The target is a volume per atom of 17.3 Å³, within 0.6 Å³, among 13 crystals of space group I4_1/amd. Each candidate is calculated separately with PET-OMAD-S in UPET 0.3.1.

The candidates and their known mean atomic mass are as follows:

| candidate | mean atomic mass (u) |
|---|---|
| AgSn | 113.29 |
| HfNbN2 | 74.85 |
| ZrNbN2 | 53.04 |
| AuCl | 116.21 |
| BaCu2O2 | 59.28 |
| P2Se | 46.97 |
| AlSb | 74.37 |
| Bi | 208.98 |
| CaCu2O2 | 39.83 |
| ZrHfC2 | 73.43 |
| TiNbN2 | 42.20 |
| CaCrSe4 | 67.99 |
| CaHfN2 | 61.65 |

Earlier results for crystals of space group I4_1/amd show that those with a higher mean atomic mass mostly have a larger volume per atom. This guides the choice.

First comes AuCl, which gives 24.7 Å³. The value is too high, so CaCrSe4 is tried next for its lower mean atomic mass of 67.99 u. It gives 27.1 Å³. CaCrSe4 does not follow the rule of thumb: its result is further from the target. Other factors besides the mean atomic mass play a part, and the search continues. Being above the target, this result leads us to CaCu2O2, which has a lower mean atomic mass of 39.83 u. The calculation returns 12.8 Å³. A straight line through the last two results puts the target at a mean atomic mass of about 48.69 u. Of the crystals left, P2Se comes nearest (46.97 u), and it gives 16.9 Å³. P2Se meets the target with 16.9 Å³, after four runs.